Biaxial strain in the (0001) plane needed for a given mean nearest-neighbour distance of GaAlAs2 (P3m1)

The question is at which biaxial strain in the (0001) plane the mean nearest-neighbour distance of GaAlAs2 (P3m1) reaches 2.469 Å, within 0.002 Å. Calculations with PBEsol in VASP answer it. Runs are available only at -1.5, -0.75, 0, +0.75 and +1.5 %.

The first run, at -1.5 %, gives 2.430 Å. The last result was too low. The next setting was chosen on the side indicated by a known effect. That effect is that stretching a crystal usually moves its atoms apart. With -0.75 %, the value is 2.441 Å. From a straight line through the last two runs, the target lies at about +1.16 %. At +1.5 %, the nearest setting, the result is 2.469 Å. This is within the tolerance of the target, so the search stops.